The task is to find the strain along [110] under uniaxial stress that brings the volume per atom of Fe7Ni (Im-3m) to 11.49 Å³, within 0.02 Å³, using PBE in VASP. Here the choice is fixed in advance: a run is possible at -3, -1.5, 0, +1.5 and +3 % and at no other setting.

Our first run is at 0 %, and it returns 11.55 Å³. We are too high at this point. The physics helps here: stretching a crystal usually gives it more volume. So we move to −1.5 %, and that gives 11.48 Å³. Close enough to 11.49 Å³, and the search ends after two runs. If we interpolate between the runs, we'd hit exactly 11.49 Å³ at roughly −1.29 %.